The task: find one of 13 crystals that contain zinc whose minimum direct gap is 2.171 eV, within 0.070 eV. We calculate candidates one by one with r2SCAN+rVV10 in VASP 6.6.1.

For all candidates the mean atomic mass is known in advance. Here it is:

| candidate | structure | mean atomic mass (u) |
|---|---|---|
| Mg3ZnSe4 | Cmmm | 56.77 |
| ZnPbTeSe | P3m1 | 119.79 |
| ZnPbSe2 | Cm | 107.63 |
| ZnSe | zinc blende | 72.18 |
| ZnMoO4 | C2/c | 37.55 |
| ZnPb2H6 | P2_1/c | 53.98 |
| MgZnO2 | R3m | 30.42 |
| ZnBeS2 | P3m1 | 34.63 |
| Zn3Bi2S2Cl8 | C2/m | 64.12 |
| Zn2SeS | P-4m2 | 60.45 |
| CaZnSn2O4 | P4mm | 50.86 |
| Mg2ZnGe3O6 | Pm | 35.66 |
| ZnPbS2 | P3m1 | 84.17 |

The choice follows a trend from earlier results for crystals that contain zinc: a higher mean atomic mass mostly comes with a smaller minimum direct gap.

Mg3ZnSe4 goes first. It gives 1.166 eV.

This is too low. So we pick a crystal with a lower mean atomic mass: MgZnO2, with 30.42 u. It gives 2.171 eV.

So this crystal is the one we want. The search ends.